### Matching a required shear modulus within a set of crystals of four elements

Among 15 crystals of four elements, a crystal with a shear modulus of 37.4 GPa, within 3.0 GPa, was sought. Candidates were calculated one after another using SevenNet-0 in SevenNet. Earlier calculations had already given formation energy for every candidate. These values are listed below.

```
candidate   structure  formation energy (eV/atom)
Si5Ge8Sn6C         Pm                      0.2090
ZrTi2NiSi4         Pm                     −0.6723
CsRbCu2O4        Amm2                     −1.0321
HfZn2PbO6          R3                     −1.8464
ScNbInC        P6_3mc                     −0.6017
ZrHf2CN           R3m                     −1.1436
Li2NbOsO6          R3                     −1.9243
Ti3V3Si2Ge        P-6                     −0.6423
NaLiAl2O4      C222_1                     −2.6758
NiIrRuSi6        I4mm                     −0.4411
ZrHfPb2O6      P4/mmm                     −2.4945
MgZn3Cd2O6       P31m                     −1.5013
Ba2CaHf3O9      P-3m1                     −3.3730
GdMn2AlAs        I4mm                     −0.5046
Sc2TaNbO8        Pmmm                     −3.1014
```

Among crystals of four elements, a higher formation energy had mostly gone with a lower shear modulus in earlier results, and the choice was guided by this.

For the first candidate, Ti3V3Si2Ge, the calculated shear modulus was 51.7 GPa. Since the last result exceeded the target, Si5Ge8Sn6C was tried next, as its formation energy of 0.2090 eV/atom was higher. It gave 18.0 GPa. The last two results, joined by a straight line, suggested a formation energy of about −0.2811 eV/atom. The next run was therefore for NiIrRuSi6, at −0.4411 eV/atom, and gave 12.2 GPa. The result for NiIrRuSi6 did not follow the rule of thumb and moved away from the target. Formation energy was evidently not all that mattered, and further candidates were calculated. Since the last result fell short of the target, ScNbInC was tried next, as its formation energy of −0.6017 eV/atom was lower. It gave 39.4 GPa. This crystal met the tolerance, and the search ended with it. In total, four runs were made.